The task is to find which of 9 crystals with the Heusler structure has a density of states near the Fermi level of 0.608 states/eV per atom, within 0.010 states/eV per atom. Single-candidate runs with rev-vdW-DF2 in VASP are used.

Table: volume per atom of the candidates, from earlier calculations.

| candidate | volume per atom (Å³) |
|---|---|
| LiPd2Sn | 15.7 |
| LiIn2Sn | 25.1 |
| FeRu2Sn | 14.8 |
| TiAlNi2 | 12.6 |
| CoRu2Sn | 14.5 |
| TiZnNi2 | 12.4 |
| TiInNi2 | 14.1 |
| TiNi2Sn | 14.1 |
| TiGaNi2 | 12.5 |

The selection uses a trend seen in earlier results for crystals with the Heusler structure: a larger volume per atom mostly comes with a lower density of states near the Fermi level.

1. The first candidate is TiInNi2. Its density of states near the Fermi level comes out as 0.890 states/eV per atom.
2. Since the result exceeds the target, the search turns to LiPd2Sn, whose volume per atom is larger, at 15.7 Å³. Its result is 0.400 states/eV per atom.
3. From the last two results, a linear estimate places the target at a volume per atom of about 15.0 Å³. The candidate nearest to this is FeRu2Sn, with a volume per atom of 14.8 Å³. It gives 0.607 states/eV per atom.

With a deviation from 0.608 states/eV per atom inside the tolerance, this crystal is the one sought.